# Searching among films that contain oxygen for a prescribed band gap

Among 10 films that contain oxygen, we look for one whose band gap comes to 2.01 eV within 0.20 eV, calculating the band gap with PBE in VASP for one candidate after another.

For each of the candidates, the mean nearest-neighbour distance has been determined in previous calculations. The values are as follows.

\begin{tabular}{lrrr}
\hline
candidate & crystal structure & film & mean nearest-neighbour distance (Å) \\
\hline
MgTi2O5(001) & Cmcm & 15.2 Å & 1.8693 \\
Ta2O5(100) & Pmmn & 9.7 Å & 1.9154 \\
LuInO3(100) & C2/m & 17.5 Å & 2.1489 \\
TiO2(001) & I4\_1/amd & 7.3 Å & 1.9454 \\
RhO2(001) & rutile & 9.3 Å & 1.9185 \\
VWO4(010) & Cmmm & 13.7 Å & 1.9512 \\
ZnP2O6(001) & C2/c & 9.5 Å & 1.5770 \\
NaLiCl2O8(010) & Amm2 & 6.8 Å & 1.5760 \\
HfSnO4(110) & C2/m & 11.3 Å & 2.0287 \\
BeO(100) & P4\_2/mnm & 11.6 Å & 1.5919 \\
\hline
\end{tabular}

Earlier results for films that contain oxygen show that those with a larger mean nearest-neighbour distance mostly have a smaller band gap. This guides the choice among the candidates. We begin with ZnP2O6(001), for which the calculation gives 2.42 eV. Since the result exceeds the target, we turn to a larger mean nearest-neighbour distance and take BeO(100), with 1.5919 Å, which gives 5.75 eV. The result for BeO(100) has moved away from the target, against the rule of thumb, so the mean nearest-neighbour distance cannot be all that counts. The search nevertheless goes on. To bring the result down, a crystal with a larger mean nearest-neighbour distance is chosen, namely VWO4(010) at 1.9512 Å, and it yields 0.00 eV. A linear estimate through the last two points gives a mean nearest-neighbour distance of about 1.8256 Å for the target. The remaining candidate closest to this is MgTi2O5(001), with 1.8693 Å, and the calculation gives 2.16 eV. The value lies within the tolerance, so this is the crystal the search was meant to find.